At what thickness of a film with (110) faces does the mean nearest-neighbour distance of VB (rock salt) reach 2.1076 Å, to within 0.0010 Å? We answer this with calculations using PBE in VASP 6.6.1. The calculations can be carried out only at the following settings: 6.1, 7.6, 9.1 and 10.6 Å.

The opening run is made at 6.1 Å, and it returns 2.0875 Å. With the first run made at a limit of the range and its value too low, settings on only one side are left for consideration. 7.6 Å is selected next. The result is 2.0990 Å. We moved in the right direction but fell short, and the next run is therefore at 9.1 Å. It yields 2.1046 Å. The last step went the right way but not far enough, so we go further, to 10.6 Å. This gives 2.1072 Å. This lies within the tolerance, so we are finished after four runs.

Below, the runs just described are set out in the order in which they were carried out.

| thickness (Å) | mean nearest-neighbour distance (Å) |
|---|---|
| 6.1 | 2.0875 |
| 7.6 | 2.0990 |
| 9.1 | 2.1046 |
| 10.6 | 2.1072 |